# Tuning the volume per atom of BaSnO3 (cubic perovskite) by varying the biaxial strain in the (001) plane

For BaSnO3 (cubic perovskite), which biaxial strain in the (001) plane gives a volume per atom of 13.66 Å³, to within 0.03 Å³? Calculations with WC, run in GPAW, will tell us. Calculations are possible at -3, -2, -1 and 0 %, but not at any setting in between.

We start at 0 %, which gives 14.02 Å³.

At this stage the value is too high. We know that stretching a crystal usually gives it more volume, so we move to -1 % and obtain 13.83 Å³.

A straight line through the last two runs reaches the target at about -1.9 %. The nearest available setting is -2 %, which gives 13.64 Å³.

This result is close enough to the target, so no further runs are needed.